NiRu3 (Pmm2): finding the biaxial strain in the (001) plane that gives a chosen mean nearest-neighbour distance

The aim here is to find the biaxial strain in the (001) plane that gives NiRu3 (Pmm2) a mean nearest-neighbour distance of 2.6029 Å, within 0.0020 Å. I ran the calculations with rev-vdW-DF2 in CP2K 2026.2. The settings are limited to -1.5, -0.75, 0, +0.75 and +1.5 %, so any run has to use one of them.

I started at 0 %, which gave 2.5899 Å. At this point the result was too low. It is known that stretching a crystal usually moves its atoms apart, and that told me which side to search on. The next setting was +0.75 %, with a result of 2.5981 Å. The last two runs put the target at about +1.19 % on a straight line. At +1.5 %, the nearest available setting, I got 2.6039 Å. Since this lies within the tolerance, no further runs were needed. The search took three runs in total.